Using PBEsol in CP2K, we calculate the Young's modulus of 16 crystals that contain indium one by one until one comes within 9.00 GPa of 80.94 GPa. Earlier calculations give the volume per atom for each candidate:

```
candidate          volume per atom (Å³)
YInN2 (P3m1)                     16.790
InBiN2 (P4/mmm)                  15.219
ScInN2 (R-3m)                    11.987
YIn3N4 (Pm-3m)                   13.302
InN (zinc blende)                15.800
InPO4 (I4_1/amd)                 11.299
LaIn (CsCl type)                 29.941
Ba3InO (Pm-3m)                   33.123
InTlSeS (R3m)                    25.121
InB3N4 (P-43m)                    8.106
GaIn2AsP2 (P3m1)                 24.908
Al2InAsP2 (I-4m2)                23.226
InAs (rock salt)                 23.072
In3SbAs2 (P3m1)                  31.082
SrIn2 (P6/mmm)                   29.471
YIn (CsCl type)                  25.608
```

In earlier results for crystals that contain indium, the crystals with a lower Young's modulus were mostly the ones with a larger volume per atom, so we use the volume per atom to guide the search.

The first candidate, InTlSeS, gives 59.75 GPa. Since that falls short, we go for a smaller volume per atom. Al2InAsP2, with a volume per atom of 23.226 Å³, gives 97.67 GPa. A linear estimate from the last two results points to a volume per atom of roughly 24.062 Å³. The closest remaining candidate is GaIn2AsP2, at 24.908 Å³, which gives 83.65 GPa. The result falls inside the tolerance, so this crystal is the one we were after.